Finding the strain along [001] under uniaxial stress that gives Ba3ZrHf2O9 (P4/mmm) the wanted uniaxial stress

We want to find the strain along [001] under uniaxial stress at which Ba3ZrHf2O9 (P4/mmm) has a uniaxial stress of 9.11 GPa, within 1.00 GPa. The runs are done with LDA in VASP. Keep in mind that calculations are available only at -3, -1.5, +1.5 and +3 %, so the answer has to be one of these settings.

We start at -3 % and obtain -11.77 GPa. So far the result is too low. Recall that more stretching needs more tensile stress. Following that, we try -1.5 % next and obtain -5.45 GPa.

The linear estimate through the last two runs is about +2.0 %. At +1.5 %, the nearest setting available, the result is 4.68 GPa. A linear estimate from the last two points puts the target near +2.8 %. We take the closest setting, +3 %, and obtain 8.67 GPa. The target is met within the tolerance, and the search is complete.